The task is to find, among 12 crystals of space group P4mm that contain iridium, a crystal with a density of states near the Fermi level of 0.653 states/eV per atom, give or take 0.020 states/eV per atom. We compute the candidates one by one with PBE in VASP 6.6.1. The mean atomic mass of each candidate is already known:

| candidate | mean atomic mass (u) |
|---|---|
| AlCuIrRu | 96.0 |
| CoIrBi2O6 | 76.5 |
| La2Pd3IrSi4 | 90.2 |
| AlAgPtIr | 130.5 |
| Al4NiRhIr2 | 81.7 |
| FeIrBi2O6 | 76.2 |
| MnIrBi2O6 | 76.1 |
| AlPd2Ir2As | 116.5 |
| CuPtIrRu | 138.0 |
| IrRuSiGe | 98.5 |
| Al3NiIrRu | 72.2 |
| NiPtIr3Si5 | 97.1 |

For crystals of space group P4mm that contain iridium, those with a higher mean atomic mass mostly have a higher density of states near the Fermi level. We use this to choose the next candidate. We calculate FeIrBi2O6 first and get 0.445 states/eV per atom. The value is below the target. We move to a higher mean atomic mass and try IrRuSiGe (98.5 u), which gives 0.497 states/eV per atom. Below target. AlPd2Ir2As has a higher mean atomic mass, 116.5 u, and gives 0.560 states/eV per atom. That falls short. A higher mean atomic mass should help, so we take AlAgPtIr with 130.5 u. It yields 0.663 states/eV per atom. This crystal fits, and the search is done after four runs.